# Tuning the formation energy of BiSb3Te4Se2 (Pm) through the share of Sb replaced by Sc

For BiSb3Te4Se2 (Pm), the aim is a formation energy of −1.063 eV/atom, within 0.040 eV/atom, and the quantity to be varied is the share of Sb replaced by Sc. The calculations were carried out at the PBE level in VASP. Calculations are, however, available only at 0, 33.3, 66.7 and 100 %, so the answer must be drawn from these settings alone.

Starting at 66.7 %, one obtains −0.744 eV/atom. The result lies above the target, but one run cannot indicate the direction to move. A second run at 33.3 % gives −0.490 eV/atom.

The change moved the value away from the target, and 100 %, on the opposite side, is tried next. This yields −1.050 eV/atom. This agrees with the target of −1.063 eV/atom to within the tolerance, and the search ends after three runs.